We search 11 films that contain hafnium for a surface energy of 2.180 J/m². The tolerance is 0.070 J/m². Candidates are calculated one after the other with r2SCAN+rVV10 in the unnamed code. The mean nearest-neighbour distance of the candidates, from earlier calculations, is listed below.

```
candidate       crystal structure    film  mean nearest-neighbour distance (Å)
HfTiO4(100)                  C2/m  10.3 Å                                1.936
Hf2TaSi2(100)              P4/mbm   6.8 Å                                2.582
HfGeO4(101)                I4_1/a   8.8 Å                                1.811
HfNi3(0001)                  R-3m   6.3 Å                                2.554
ThHfSi2O8(100)              I-4m2  10.3 Å                                1.725
Hf2TiC3(001)               I4/mmm  13.5 Å                                2.189
HfNiGe(110)          half-Heusler  12.3 Å                                2.459
HfSnO4(010)                  Cmmm  10.4 Å                                2.015
HfO2(010)                    Pnma   9.9 Å                                2.074
ZrHfTiN3(010)                Imm2   9.0 Å                                2.135
Hf2Cd(001)                 I4/mmm   6.9 Å                                3.066
```

Among films that contain hafnium, those with a larger mean nearest-neighbour distance mostly have a higher surface energy, according to earlier results. The search uses this trend.

First, HfTiO4(100): the surface energy is 1.267 J/m². Below the target, the search moves to a larger mean nearest-neighbour distance and takes HfNiGe(110) (2.459 Å). This gives 2.636 J/m². A straight line gives about 2.285 Å for the mean nearest-neighbour distance. Among the remaining crystals, Hf2TiC3(001) (2.189 Å) is nearest. The result is 1.996 J/m². We report a negative result. Based on the data and the selection rule, the sought crystal should have a mean nearest-neighbour distance from 2.189 Å to 2.459 Å. The remaining candidates all lie outside this interval. Hf2TiC3(001) came closest, with 1.996 J/m².